I am searching 10 point defects in crystals that contain selenium for a change in volume per atom of -2.37 %, within 0.10 %, calculating one candidate at a time with SG4 in VASP.

Here is the distance to the site's neighbours of each candidate, as known from earlier work:

| candidate | crystal structure | defect | mean distance to neighbours (Å) |
|---|---|---|---|
| CdAg2SnSeS3 | Cm | 8.33% Cl | 2.769 |
| GaInCuAgSe4 | I-4 | Cd-doped, cell of 32 atoms | 2.637 |
| In2Ni3Se2 | R-3m | N-doped, cell of 28 atoms | 1.852 |
| Cu2ZnSnSe4 | I-42m | Hf-doped, cell of 40 atoms | 2.529 |
| MgCu2SiSe4 | Pmn2_1 | S-doped, cell of 32 atoms | 2.284 |
| In2CuAgTe2Se2 | C2 | Sb-doped, cell of 32 atoms | 2.685 |
| Ti5Se4 | I4/m | S-doped, cell of 27 atoms | 2.488 |
| MgSe | zinc blende | Sn-doped, cell of 54 atoms | 2.834 |
| CdAg2SnSe2S2 | Fmm2 | As-doped, cell of 32 atoms | 2.558 |
| InCuSe2 | I-42d | 10% W | 2.396 |

For point defects in crystals that contain selenium, earlier results suggest that when the distance to the site's neighbours is larger, the change in volume per atom is mostly larger as well. That guides my next pick.

The first candidate is InCuSe2 with 10% W, and its change in volume per atom comes out as 1.89 %.

That is too high, so next is a crystal with a smaller distance to the site's neighbours: N-doped In2Ni3Se2, at 1.852 Å. It gives -2.43 %.

This is within tolerance, so the search ends here after two runs.